To find out which share of Ca replaced by Pb brought the density of CaF2 (fluorite) to 4.6 g/cm³ (within 0.2 g/cm³), I did a series of calculations in the unnamed code with PBEsol. Only the settings 0, 25, 50, 75 and 100 % were available for runs, so I could not check anything in between.

My first run was at 75 %. It gave 7.0 g/cm³. The value was above the target, but a single run gave no direction, so I tried 25 % as well. That gave 4.7 g/cm³. That was within the tolerance of the target, so the search stopped there.